For AlB2PN2 (Imm2), the biaxial strain in the (001) plane is sought at which the mean nearest-neighbour distance equals 1.587 Å within a tolerance of 0.001 Å. The calculations are done with PBEsol in the unnamed plane-wave code. Calculations can be carried out only at the following settings: -3.6, -2.4, -1.2 and 0 %.

A first run is made at 0 %. It gives 1.601 Å. The current value is too high. It is known that stretching a crystal usually moves its atoms apart, so the search continues with -2.4 %, which yields 1.587 Å. This result is acceptable within the tolerance, which ends the search.